Finding the biaxial strain in the (0001) plane that gives Al3SbAs2 (P3m1) a chosen volume per atom

Calculations with PBEsol in VASP are used to find the biaxial strain in the (0001) plane at which Al3SbAs2 (P3m1) has a volume per atom of 24.610 Å³. A deviation of up to 0.040 Å³ is accepted. A run can be set up at -1, -0.5, 0, +0.5 and +1 %, but not at any other setting.

The search starts at 0 %. The result is 24.959 Å³. The current result is too high, and stretching a crystal usually gives it more volume. The search therefore continues with -0.5 %, which gives 24.770 Å³. A straight line through the last two runs reaches the target at about -0.92 %. The nearest available setting is -1 %, which gives 24.584 Å³. This is within the tolerance. The search is complete.

The runs above are gathered in one table, in the order of calculation.

| strain (%) | volume per atom (Å³) |
|---|---|
| 0 | 24.959 |
| -0.5 | 24.770 |
| -1 | 24.584 |